The task is to find the thickness of a film with (001) faces at which the band gap of Cs2Te (Pnma) reaches 1.756 eV, within 0.002 eV. PBEsol calculations in VASP 6.6.1 provide the answer. The setup permits calculations at 5.7, 11.4, 17.1 and 22.8 Å and at no other settings.

The search begins at 5.7 Å, which gives 1.473 eV. The search opens at the extreme end of the range, and the result there is too low. That leaves settings on one side only. We run 17.1 Å next and obtain 1.755 eV. That meets the target of 1.756 eV within the tolerance, and the search stops.